This search looked for a crystal among 8 crystals of space group I-4 with an effective hole mass of 1.533 mₑ, within 0.060 mₑ. The effective hole mass was computed one candidate at a time, with PBE in SIESTA. The table below lists the band gap of each candidate, taken from earlier calculations.

```
candidate	band gap (eV)
AlGaAg2S4	1.510
Al2CuAgSe4	1.083
Mg5Te4Se	2.319
YNbSi2O8	2.654
Ca2TiGeN4	2.646
YScTa2O8	3.809
Ta2GeSnO8	0.539
ZrHfSiGeO8	3.958
```

Since earlier results for crystals of space group I-4 mostly paired a larger band gap with a larger effective hole mass, this was used to decide which candidate to try. I started with Ta2GeSnO8, which gave 0.933 mₑ. To bring the value up, a candidate with a larger band gap was needed. The choice was Al2CuAgSe4, at 1.083 eV, and its result was 0.440 mₑ. The result for Al2CuAgSe4 moved away from the target, against the rule of thumb, which showed that the band gap was not all that mattered. The search continued. Because the result was too low, the search turned to a larger band gap. YNbSi2O8, with a band gap of 2.654 eV, gave 1.570 mₑ. This crystal was therefore the one sought, found after three runs.